# Finding the pressure that gives CdO (rock salt) a chosen Grüneisen parameter

For CdO (rock salt), we search for the pressure that brings the Grüneisen parameter to 1.746, accepting any result within 0.010. All runs use PBEsol in VASP. Runs are available at 0, 2, 4, 6 and 8 GPa and at no other settings.

At 0 GPa, the starting point, the calculation yields 1.931. With the first run at a limit of the range and its value too high, the remaining choices all lie on one side. The run at 2 GPa yields 1.857.

Since the last step helped but did not go far enough, we move on in the same direction to 4 GPa. The result is 1.794. A straight line through the last two runs reaches the target at about 5.5 GPa. The nearest available setting is 6 GPa, which gives 1.739. That is within the tolerance, and the search stops here, after four runs in total.